This part searches for a value of the biaxial strain in the (0001) plane that brings the mean nearest-neighbour distance of K6ZnSe4 (P6_3mc) to 2.9761 Å. Results within 0.0008 Å count as a match. The method is PBE, and the program is VASP. The set of possible settings is -1.5, -0.75, 0, +0.75 and +1.5 %, and no others can be run.

A first run is made at 0 %. It gives 2.9721 Å. So far the result is too low. Since stretching a crystal usually moves its atoms apart, the next setting should be +0.75 %. The run with +0.75 % gives 2.9743 Å. The last two runs define a straight line. This line reaches the target at roughly +1.36 %. The run at the nearest setting, +1.5 %, gives 2.9762 Å. The target of 2.9761 Å is met within the tolerance. The search took three runs.